For 13 crystals that contain arsenic, the task is to find one whose minimum optical phonon frequency equals 65.20 cm⁻¹ within 2.00 cm⁻¹, by calculating the minimum optical phonon frequency of single candidates in UPET 0.3.1 with PET-MAD-S 1.6. The bulk modulus of each candidate is known from earlier calculations and is listed below.

| candidate | bulk modulus (GPa) |
|---|---|
| AlGaAsN (Pc) | 87.3 |
| In6SbAs3N2 (P3m1) | 64.9 |
| Zr2SbAs3S12 (Pm) | 15.6 |
| GaInBiAs (R3m) | 47.1 |
| Al2In3As2P3 (R3m) | 66.0 |
| Al5AsP4 (R3m) | 77.2 |
| GaIn6As5N2 (R3m) | 69.0 |
| In2BAsN2 (Imm2) | 122.4 |
| Ga6Sb3AsP2 (P3m1) | 59.5 |
| In3SbAsP (Imm2) | 54.0 |
| Al6SbAs3P2 (Cm) | 67.9 |
| AlB4As2P3 (R3m) | 121.9 |
| AlIn2As2P (Cm) | 63.4 |

For crystals that contain arsenic, earlier results indicate that the minimum optical phonon frequency is mostly higher where the bulk modulus is higher. The candidates are chosen on this basis.

1. A first calculation for GaInBiAs gave a minimum optical phonon frequency of 41.76 cm⁻¹.
2. Being below the target, the result points to a higher bulk modulus. For Al5AsP4 (bulk modulus 77.2 GPa), the calculation gave 64.05 cm⁻¹.

The value falls within the tolerance, so the search was stopped at this crystal.